## Tuning the volume per atom of CuPd (CsCl type) by biaxial strain in the (111) plane

At which biaxial strain in the (111) plane does the volume per atom of CuPd (CsCl type) come to 13.416 Å³, within 0.010 Å³? The question is addressed by calculations with HISS, carried out in the unnamed code. Runs can be carried out at -1.5, -1, -0.5 and 0 %, and at no other settings.

Starting at 0 %, the calculation returns 13.515 Å³. Given that stretching a crystal usually gives it more volume, and that the present value is too high, the setting -1 % follows. Its result is 13.328 Å³. A straight line through the last two runs reaches the target at about -0.53 %. The nearest available setting is -0.5 %, which gives 13.421 Å³. The result is close enough to the target value of 13.416 Å³, so the search ends after three runs.